**Crystals of space group P6_3mc: a search by lattice parameter a**

Here we have 8 crystals of space group P6_3mc, and we look for one with a lattice parameter a of 3.5554 Å, within 0.0300 Å. The lattice parameter a is calculated for one candidate at a time with MS2 in GPAW 26.7.0.

Before we start, the table shows the known mean atomic mass of every candidate.

\begin{tabular}{lr}
\hline
candidate & mean atomic mass (u) \\
\hline
KSnP & 62.93 \\
SiSn & 73.40 \\
KSnSb & 93.19 \\
SiC & 20.05 \\
ZnS & 48.72 \\
HfC & 95.25 \\
KSnAs & 77.58 \\
LuAuGe & 148.19 \\
\hline
\end{tabular}

To choose well, we use what earlier results show for crystals of space group P6_3mc, namely that a higher mean atomic mass mostly comes with a larger lattice parameter a.

For SiC, the first one we try, the lattice parameter a is 3.0829 Å. Too low. So we look for a higher mean atomic mass and choose KSnP, at 62.93 u. Its result is 3.9719 Å. A linear estimate based on the last two results points to a mean atomic mass of about 42.84 u. We pick ZnS, whose mean atomic mass of 48.72 u is nearest among the remaining crystals, and get 3.8112 Å. This search ends without finding the crystal we wanted. According to the results so far and the rule we used to choose candidates, its mean atomic mass should lie between 20.05 u and 48.72 u. None of the untried candidates has a mean atomic mass in that range. Over all three runs, the closest result was the one for ZnS, at 3.8112 Å.